The task is to find the biaxial strain in the (11-20) plane that gives AlSb (wurtzite) an in-plane stress of -0.4 GPa. The result may differ from the target by 0.1 GPa. Each run uses SevenNet-l3i5 in SevenNet 0.13.0. Runs can be carried out at -1, -0.5, +0.5 and +1 % and at no other settings.

The search starts at +0.5 %. The result is 0.4 GPa. At this point the value is too high. The relevant fact is that more stretching needs more tensile stress. This points to -1 % as the next setting. The run gives -0.7 GPa.

A linear estimate from the last two runs puts the target near -0.59 %. The closest setting that can be used is -0.5 %. The run there gives -0.4 GPa. The result lies within the tolerance. The search took three runs in total.